**Search over biaxial strain in the (10-10) plane for a chosen band gap in Mg2AsI (P3m1)**

The aim is to find the biaxial strain in the (10-10) plane at which the band gap of Mg2AsI (P3m1) reaches 3.43 eV, to within 0.01 eV. The band gap is calculated with r2SCAN0 in VASP. All crystal structures were relaxed beforehand with PBEsol. Calculations are available only at the following settings: -2.25, -1.5, -0.75 and 0 %.

At -2.25 %, the first run yields 3.33 eV. The search proceeds to -1.5 % and obtains 3.37 eV. This follows from the first run, made at the edge of the range, having returned too low a value, which left only one side to explore. The change was in the right direction but too small. Going on to -0.75 % gives 3.41 eV. The step was in the right direction but fell short. A run further on, at 0 %, yields 3.43 eV. As this falls within the tolerance, the search is complete.